# Selecting from crystals that contain copper by formation energy

The question is which of 14 crystals that contain copper has a formation energy of −0.293 eV/atom to within 0.040 eV/atom. The formation energy is obtained candidate by candidate from PBE+D3(BJ) calculations in VASP.

The mean atomic mass is already known for every candidate and is listed below:

```
candidate            mean atomic mass (u)
CuBiS2 (Pnma)                          84
Cd3Cu2Sn3O8 (P4mm)                     59
GaCuCl4 (P2/m)                         46
CuAgI2 (P2_1/m)                       106
GaCuO2 (Cmmm)                          41
AlCuSe2 (I-42d)                        62
CuHgCl4 (P-4m2)                        68
FeCuPCl (Pmm2)                         46
CuBr (wurtzite)                        72
GaCuSeS (P3m1)                         61
InCuCl2F2 (P4mm)                       48
InCuCl4 (R-3m)                         53
Cu2BiSbTe4 (P2_1/m)                   121
CuBiCl4 (C2/m)                         69
```

Since earlier results for crystals that contain copper show that a higher mean atomic mass mostly comes with a higher formation energy, we choose the next candidate with this in mind.

CuHgCl4 is calculated first, and its formation energy is −0.544 eV/atom. Since the result is below the target, we turn to a crystal with a higher mean atomic mass, namely CuBiS2 (84 u). It gives −0.362 eV/atom. The result is too low, so we pick CuAgI2, which has a higher mean atomic mass of 106 u. Its calculation gives −0.323 eV/atom. This is the crystal we were looking for, so the search ends here after three runs.